Goal: among 9 films with (100) faces, find one with a surface energy of 0.39 J/m² within 0.03 J/m². Each candidate is calculated in turn with PET-OMat-S+D3(BJ) using UPET. The mean nearest-neighbour distance of each candidate is known from earlier calculations, as listed below.

| candidate | crystal structure | film | mean nearest-neighbour distance (Å) |
|---|---|---|---|
| Na3VO4(100) | I-42m | 10.0 Å | 1.9267 |
| ZnHg4Te5(100) | Imm2 | 9.0 Å | 2.7210 |
| ZrO2(100) | P4_2/nmc | 7.1 Å | 2.0251 |
| GaIn2P3(100) | I-4m2 | 6.1 Å | 2.4617 |
| ZnHg2TeS2(100) | Imm2 | 4.3 Å | 2.4065 |
| MgCd2Se3(100) | I-4m2 | 6.4 Å | 2.5838 |
| GaIn2Sb3(100) | I-4m2 | 4.5 Å | 2.7429 |
| CdHgS2(100) | Pca2_1 | 10.8 Å | 2.4890 |
| K2NiAs2(100) | Cmcm | 6.4 Å | 2.6821 |

The choice is guided by earlier results for films with (100) faces: where the mean nearest-neighbour distance is larger, the surface energy is mostly lower.

With GaIn2P3(100) as the starting point, the result is 0.89 J/m².

That is too high, so a crystal with a larger mean nearest-neighbour distance is next: ZnHg4Te5(100), whose mean nearest-neighbour distance is 2.7210 Å. It gives 0.28 J/m².

From the last two results, a straight line points to a mean nearest-neighbour distance near 2.6742 Å. Running K2NiAs2(100), at 2.6821 Å, gives 0.41 J/m².

This crystal is the one sought, matching 0.39 J/m². The search ends after three runs.